## AlInP2 (R3m): volume per atom against strain along [11-20] under uniaxial stress

Which strain along [11-20] under uniaxial stress gives AlInP2 (R3m) a volume per atom of 23.69 Å³, within 0.01 Å³? This is found by calculation, with rev-vdW-DF2 in CP2K 2026.2. The available settings are 0, +0.75, +1.5 and +2.25 %, and no others.

At 0 %, the first calculation gives 23.45 Å³.
So far the result is too low. It is known that stretching a crystal usually gives it more volume. The search therefore moves to +0.75 %, which gives 23.53 Å³.
Drawing a straight line through the last two results puts the target near +2.25 %. At +2.25 %, the nearest available, the value is 23.69 Å³.
That is within the tolerance, so the search ends here.